The question is which of 14 crystals of space group Cm that contain phosphorus has a Young's modulus of 69.06 GPa, within 9.00 GPa. I answer it by calculating the candidates one after another with GFN1-xTB in tblite.

Here are the known values of the volume per atom for the candidates, taken from earlier calculations.

| candidate | volume per atom (Å³) |
|---|---|
| In6SbAsP4 | 27.8 |
| Al2GaAs2P | 22.1 |
| Al2Ga2InAsP4 | 22.6 |
| Al2GaAsP2 | 21.8 |
| AlGa2In3As3P3 | 24.1 |
| B4P3N | 10.4 |
| Al3Ga5As4P4 | 22.5 |
| AlGa4As3P2 | 22.9 |
| B3AsPN | 10.4 |
| Al5AsP4 | 21.5 |
| Ga6SbAsP4 | 23.7 |
| AlGa2In2P5 | 23.4 |
| Ga3SbAs2P2 | 22.0 |
| Al6SbAsP4 | 21.8 |

Among crystals of space group Cm that contain phosphorus, earlier results show that a larger volume per atom mostly goes with a lower Young's modulus. I let this guide which candidate to try.

The first calculation, for Ga3SbAs2P2, gives 79.29 GPa.

Since the result is too high, I moved to Al2Ga2InAsP4, whose volume per atom is larger at 22.6 Å³. The result is 89.19 GPa.

The result for Al2Ga2InAsP4 moved away from the target, against the rule of thumb, so the volume per atom is not all that counts. I continue the search. Since the result is too high, I moved to Ga6SbAsP4, whose volume per atom is larger at 23.7 Å³. The result is 86.26 GPa.

Above target, so the next candidate is AlGa2In3As3P3, with a larger volume per atom of 24.1 Å³. It gives 65.88 GPa.

I therefore ended the search here, since this is the crystal I set out to find.